For Ni2PtIrSi4 (Pm), I searched for the share of Si replaced by Ge that sets its lattice parameter c to 5.9132 Å, within 0.0020 Å, using PBEsol in VASP. Only the following settings could be computed: 0, 6.25, 12.5 and 25 %.

The first calculation, at 6.25 %, comes out at 5.9088 Å.

Since the value is too low and one run cannot show the direction, I added a run at 12.5 %. It gives 5.9139 Å. With 5.9139 Å at 12.5 %, I have reached 5.9132 Å within the tolerance, after two runs.